## Finding the strain along [1-100] under uniaxial stress that gives TiSn3Se8 (P-3m1) a target density

The aim is to find the strain along [1-100] under uniaxial stress that brings the density of TiSn3Se8 (P-3m1) to 5.727 g/cm³, within 0.006 g/cm³. Each run is a MACE-MPA-0+D3(BJ) calculation in MACE. For reference, the available settings are -2, -1, 0, +1 and +2 %, and no others.

The search starts at 0 %, with a result of 5.784 g/cm³. The value so far is too high. Since stretching a crystal usually lowers its density, the next run moves to +1 %, which gives 5.752 g/cm³.

A linear estimate based on the two most recent runs points to about +1.8 %. Running at the nearest setting, +2 %, gives 5.723 g/cm³. This falls within the tolerance, so the search is complete.

The table below lists every run described above, in the order in which they were made.

| strain (%) | density (g/cm³) |
|---|---|
| 0 | 5.784 |
| 1 | 5.752 |
| 2 | 5.723 |